Which of 14 crystals that contain nitrogen has a density of 2.753 g/cm³, within 0.100 g/cm³? The density is calculated for one candidate at a time with RPBE+D3 in GPAW.

Each candidate's mean atomic mass is available in advance, as listed here.

| candidate | structure | mean atomic mass (u) |
|---|---|---|
| AlGa2InAs2N2 | P3m1 | 57.4 |
| B4SbN3 | P-6m2 | 25.9 |
| GaIn2N3 | P-3m1 | 56.9 |
| GaN | zinc blende | 41.9 |
| Li3N | P6_3/mmc | 8.7 |
| B4PN3 | P-6m2 | 14.5 |
| Ga4As3N | P-43m | 64.7 |
| AlGa2BAs2N2 | P3m1 | 44.4 |
| AlBPN | P-6m2 | 20.7 |
| Al2PN | P3m1 | 24.7 |
| B4AsN3 | P-6m2 | 20.0 |
| AlGaPN | Pmc2_1 | 35.4 |
| AlGa2SbAs2N2 | P3m1 | 58.3 |
| GaBPN | P-6m2 | 31.4 |

Trend from earlier results, limited to crystals that contain nitrogen: higher mean atomic mass, mostly higher density. Candidates are picked accordingly.

For B4PN3, the first candidate, the density comes out as 2.210 g/cm³. Too low. The next choice is B4AsN3, whose mean atomic mass is higher at 20.0 u. It yields 2.837 g/cm³. This is the crystal that was looked for, after two runs.